Among 14 crystals that contain antimony, I wanted to find one with a maximum atomic spin moment of 3.2 μB, allowing 0.3 μB. Rather than calculating all of them, I computed the maximum atomic spin moment with PBE+U in VASP 6.6.1 for one candidate after another. From earlier calculations, the volume per atom of each candidate is already known. I list these values in the following table.

| candidate | structure | volume per atom (Å³) |
|---|---|---|
| EuFe4Sb12 | Im-3 | 23.0 |
| MnSbO3F | P2_1/c | 13.1 |
| LuV2SbO8 | I-4m2 | 13.5 |
| KMn4SbO7 | Cmc2_1 | 14.1 |
| V3SbO6 | R3 | 11.7 |
| CrCo4SbO8 | C2/m | 11.4 |
| Eu2Zn5Sb | Cmcm | 22.4 |
| EuAgSbS3 | P2_1/c | 25.4 |
| LaV2SbO8 | I-4m2 | 14.9 |
| Ba5Mn2SbO10 | I4/mmm | 16.5 |
| Gd2ZnSb2 | Ibam | 27.3 |
| CsNi4SbO7 | Cc | 13.2 |
| Sr2GdSbO6 | Fm-3m | 15.2 |
| NaMn2SbO6 | P4mm | 11.8 |

My choice is guided by earlier results for crystals that contain antimony, in which those with a larger volume per atom mostly also show a larger maximum atomic spin moment.

1. I began with Ba5Mn2SbO10, for which the maximum atomic spin moment comes out as 3.8 μB.
2. Too high. The next choice is therefore Sr2GdSbO6, with a smaller volume per atom of 15.2 Å³. Its result is 6.8 μB.
3. Contrary to expectation, Sr2GdSbO6 moves the result away from the target. The volume per atom is thus only a partial guide, but I keep to the search. As the value is too high, I went on to CrCo4SbO8, whose volume per atom of 11.4 Å³ is smaller. The calculation gives 2.9 μB.

That matches the target of 3.2 μB, and the search among the crystals is complete.